The aim is to find, among 11 crystals that contain tungsten, one whose mean nearest-neighbour distance equals 2.47 Å within 0.01 Å. Candidates are calculated one at a time with rVV10, using the unnamed code. The mean atomic mass, known beforehand for all candidates, is given in the table below.

| candidate | structure | mean atomic mass (u) |
|---|---|---|
| TaWS4 | P-6m2 | 82.2 |
| WO2 | P6_3/mmc | 71.9 |
| WMoSeS3 | P3m1 | 75.8 |
| NbW2MoTe8 | P-6m2 | 131.4 |
| WSn4S10 | P-3m1 | 65.3 |
| WSnTe4 | P3m1 | 135.5 |
| NbWTe4 | P-6m2 | 131.2 |
| NbWTe2SeS | P3m1 | 107.2 |
| W2Te3Se | Cm | 138.2 |
| W2Te3S | Cm | 130.4 |
| ReWTe2Se2 | P3m1 | 130.5 |

For crystals that contain tungsten, earlier results indicate that the mean nearest-neighbour distance is mostly larger where the mean atomic mass is higher. This trend guides the search.

The first candidate is NbWTe2SeS, with a calculated mean nearest-neighbour distance of 2.63 Å. To lower the result, we select WMoSeS3, with a lower mean atomic mass of 75.8 u. Its value is 2.46 Å. This crystal meets the target, and no further candidates are examined.